## Finding the biaxial strain in the (001) plane at which Ga5InAs3P3 (Cm) reaches a given mean nearest-neighbour distance

At which biaxial strain in the (001) plane would the mean nearest-neighbour distance of Ga5InAs3P3 (Cm) come to 2.449 Å, within 0.001 Å? This was determined by GFN1-xTB calculations in tblite 0.8.0. The set of settings at which runs could be made was restricted to -2.25, -1.5, -0.75 and 0 %.

Starting at −1.5 %, the calculated value was 2.437 Å.

At this point the result was too low. It is known that stretching a crystal usually moves its atoms apart. The search therefore moved to 0 %, which gave 2.449 Å.

The result lay close enough to the target of 2.449 Å, so the search stopped here.